Finding the strain along [100] under uniaxial stress that gives Fe (I4/mmm) a target density

For Fe (I4/mmm) we ask which strain along [100] under uniaxial stress gives a density of 8.75 g/cm³ within 0.01 g/cm³. The answer comes from a series of SevenNet-0 calculations carried out in SevenNet. Only -1.6, -0.8, +0.8 and +1.6 % can be chosen as settings for a run.

The first run, at +1.6 %, gives 8.61 g/cm³.

The value so far is too low. Since stretching a crystal usually lowers its density, the next run uses +0.8 %, which gives 8.64 g/cm³.

Drawing a straight line through the last two points, we expect the target at about −2.13 %. At −1.6 %, the nearest setting we can use, the result is 8.80 g/cm³.

From the last two runs, a straight line suggests −0.85 %. We take the nearest available setting, −0.8 %, and obtain 8.75 g/cm³.

This matches the target of 8.75 g/cm³ within the tolerance, so the search stops after four runs.

For reference, all of these runs are collected here in the order they were carried out.

```
strain (%)	density (g/cm³)
1.6	8.61
0.8	8.64
-1.6	8.80
-0.8	8.75
```